### Tuning the strain normal to the plane of Si3N4 (Fd-3m) by biaxial strain in the (001) plane

The aim is to find the biaxial strain in the (001) plane that brings the strain normal to the plane of Si3N4 (Fd-3m) to −1.1 %, to within 0.1 %. Calculations use MACE-MPA-0 in MACE. We can run at -1.5, -0.75, +0.75 and +1.5 % only.

A first run at −0.75 % returns 0.5 %. It is known that a crystal that is stretched in a plane usually gets thinner across it. As the current value is too high, the search moves to +0.75 % and obtains −0.5 %. Next, a linear estimate: about +1.65 %. The nearest available setting is +1.5 %, and it gives −1.0 %. This lies within the tolerance of the target, so the search ends after three runs.